# Finding the pressure that gives In2GeS4 (I-4m2) a chosen mean nearest-neighbour distance

This section finds the pressure at which In2GeS4 (I-4m2) has a mean nearest-neighbour distance of 2.5611 Å, within 0.0020 Å. The runs use PBEsol in SIESTA. The calculations cover only the settings 0, 2, 4 and 8 GPa.

The first setting is 0 GPa. It gives 2.5728 Å. The result so far is too high. Since pressure usually brings the atoms closer together, the next setting is 4 GPa. It gives 2.5508 Å.

By a linear estimate from the last two runs, the target lies at about 2.1 GPa. The next run is at 2 GPa, the closest setting. It gives 2.5615 Å. With this, the target is reached. Three runs were needed in total.